We require a crystal, from 16 crystals that contain bismuth, whose formation energy is -0.960 eV/atom (tolerance 0.100 eV/atom). Each candidate is calculated in turn with SIESTA at the WC level. Earlier calculations give the following values of volume per atom for the candidates.

| candidate | structure | volume per atom (Å³) |
|---|---|---|
| GeBi2Te2Se2 | Imm2 | 30.76 |
| LiCuBi2O6 | R32 | 12.83 |
| Si3Bi4 | P-43m | 31.07 |
| TiFe2BiO6 | R3 | 11.59 |
| Ba2TaBiO6 | C2/m | 15.71 |
| BaAgBi | P6_3/mmc | 32.15 |
| Sr2TaBiO6 | Pmm2 | 16.58 |
| BiSbTe3 | C2 | 31.98 |
| RbKBi2F8 | P2/m | 17.37 |
| ScAl2BiO6 | R3 | 10.45 |
| K4ZnBi2 | C222_1 | 39.45 |
| GaIn2BiO6 | R3 | 12.84 |
| LuScBiSb | R3m | 26.80 |
| GeBiSbTe4 | I-4m2 | 32.20 |
| GeBiSbSe4 | I-4m2 | 26.86 |
| In2Au3Bi | C2/m | 21.93 |

The selection draws on earlier results for crystals that contain bismuth, in which a larger volume per atom has mostly been accompanied by a higher formation energy.

1. Starting with Ba2TaBiO6, the formation energy comes out at -2.709 eV/atom.
2. Next comes GeBi2Te2Se2, chosen for its larger volume per atom of 30.76 Å³ because the last result was too low, and it yields -0.130 eV/atom.
3. The last two results, joined by a straight line, point to a volume per atom of about 25.92 Å³. LuScBiSb, with 26.80 Å³, is the closest remaining candidate and gives -0.883 eV/atom.

That identifies the crystal sought. The search is complete after three runs.